This section searches 9 crystals of space group Pm for a crystal with a band gap of 2.26 eV, to within 0.20 eV. Each candidate in turn is calculated in GPAW 26.7.0 with HSE06@PBE. Geometries were taken from an earlier relaxation with PBE.

The table below lists the mean atomic mass of each candidate, which is already known.

```
candidate	mean atomic mass (u)
BaSrPb2S4O16	43
Al4Te2SeS	59
Li10PNCl4	16
YGaH2O4	28
HfSn2N4	67
Mg2AlGaIn2O8	36
Rb3KCl2F2	51
BeCd2HgS4	70
BaZn4Pb7S12	93
```

In the search that follows, one guide is the trend seen earlier for crystals of space group Pm: where the mean atomic mass is higher, the band gap is mostly smaller.

1. The search starts with HfSn2N4. Its band gap is 1.65 eV.
2. The result lies below the target. The next candidate therefore has a lower mean atomic mass, namely Al4Te2SeS at 59 u, and gives 2.13 eV.

That matches the target of 2.26 eV within the tolerance, so this is the crystal that was looked for.